This section locates the share of S replaced by Te at which the calculated lattice parameter b of MgCd2S3 (Imm2) equals 12.899 Å, within 0.080 Å. All runs use r2SCAN in VASP 6.6.1. Calculations are available only at 0, 33.3, 66.7, 83.3 and 100 %.

Starting from 66.7 %, the calculation gives 13.381 Å.

With the result above the target and only one point available, a run at 33.3 % tests the direction. It returns 12.854 Å. The result is close enough to the target of 12.899 Å, so no further runs are needed.